### Setting the in-plane stress of MgAl3 (Cmmm) by means of the biaxial strain in the (001) plane

This section determines the biaxial strain in the (001) plane at which MgAl3 (Cmmm) has an in-plane stress of −1.691 GPa, to within 0.300 GPa, using MEAM calculations in LAMMPS 22 Jul 2025. Only a fixed set of settings could be run, namely -3, -1.5, +1.5 and +3 %.

My first calculation was made at +3 % and gave 2.754 GPa. The last result was too high, and because more stretching needs more tensile stress, the following run used −1.5 %. It returned −1.482 GPa. Since this value lies within the tolerance, no further runs were needed, and the search took two runs in total.